Search of films with (11-20) faces for a target surface energy

Objective: identify which of 10 films with (11-20) faces has a surface energy of 0.522 J/m², within 0.060 J/m². The surface energy is calculated with MACE-MPA-0 in MACE 0.3.16, one candidate at a time. Mean nearest-neighbour distance for each candidate, from earlier calculations:

```
candidate	crystal structure	film	mean nearest-neighbour distance (Å)
AlIn2SbAs2(11-20)	P3m1	6.5 Å	2.583
Al3Ni(11-20)	R-3m	4.3 Å	2.512
TiAlO3(11-20)	R3c	5.0 Å	1.845
Cd3TeS2(11-20)	P-3m1	6.0 Å	2.754
BeGeAsP(11-20)	R3m	7.6 Å	2.230
AuSbTe2(11-20)	R3m	6.2 Å	2.809
HfNbCN(11-20)	R3m	9.4 Å	2.152
LiGaO2(11-20)	R-3m	8.7 Å	1.969
ZnCdSeS(11-20)	P3m1	6.1 Å	2.413
CoCu3(11-20)	R-3m	3.7 Å	2.421
```

The choice of candidate follows a trend seen in earlier results for films with (11-20) faces. There, a larger mean nearest-neighbour distance mostly comes with a lower surface energy.

The search starts with AuSbTe2(11-20), which gives 0.318 J/m². Since the value falls short of the target, Cd3TeS2(11-20) is chosen next for its smaller mean nearest-neighbour distance of 2.754 Å. Result: 0.437 J/m². To raise the value, a crystal with a smaller mean nearest-neighbour distance is taken: Al3Ni(11-20), at 2.512 Å. Its result is 1.221 J/m². The result is above the target, so the next candidate has a larger mean nearest-neighbour distance: AlIn2SbAs2(11-20), at 2.583 Å. It gives 0.480 J/m². This is the crystal sought, and the search ends.